## ZrHfCu2Si4 (P4mm): volume per atom against biaxial strain in the (001) plane

We look for the biaxial strain in the (001) plane at which ZrHfCu2Si4 (P4mm) has a volume per atom of 15.8 Å³. A deviation of up to 0.1 Å³ is accepted. Each run is a PBE calculation with VASP. Only the settings -2, -1, 0, +1 and +2 % are available for runs.

The first run, at 0 %, gives 15.5 Å³. So far the result is too low. From physics, stretching a crystal usually gives it more volume. The next setting is chosen on the side this points to. +2 % gives 15.8 Å³. That is close enough to 15.8 Å³. We stop after two runs.